We seek, among 16 sheets that contain zirconium, one with a work function of 5.050 eV (tolerance 0.040 eV). Candidates are calculated one by one with PBE+D3(BJ) in VASP 6.6.1.

The following table lists the mean nearest-neighbour distance for each candidate, taken from earlier calculations.

| candidate | form | mean nearest-neighbour distance (Å) |
|---|---|---|
| ZrHf2Te2Se4 | single layer | 2.713 |
| ZrHfVTe6 | 2 layers | 2.798 |
| ZrTiPTe2 | 2 layers | 2.643 |
| ZrTiSe4 | 3 layers | 2.587 |
| ZrHfSe6 | 2 layers | 2.574 |
| ZrMo2S6 | single layer | 2.427 |
| ZrSnSe2S2 | single layer | 2.620 |
| ZrHfTi2Se8 | 2 layers | 2.585 |
| ZrHfTiSe6 | 2 layers | 2.611 |
| ZrHf3TeSe7 | 2 layers | 2.680 |
| ZrTaSnS6 | 2 layers | 2.502 |
| ZrTe5 | single layer | 2.900 |
| ZrHfTeSe3 | 2 layers | 2.700 |
| ZrSnTe2Se2 | single layer | 2.791 |
| ZrHfTe2Se2 | 2 layers | 2.738 |
| ZrTaS4 | 2 layers | 2.485 |

Earlier results for sheets that contain zirconium show that those with a larger mean nearest-neighbour distance mostly have a smaller work function. This guides the choice.

We begin with ZrTe5, which gives 4.343 eV.

The value is too low. Moving to a smaller mean nearest-neighbour distance, ZrHf3TeSe7 (2.680 Å) gives 5.058 eV.

The result agrees with the target of 5.050 eV within the tolerance, so this is the crystal sought.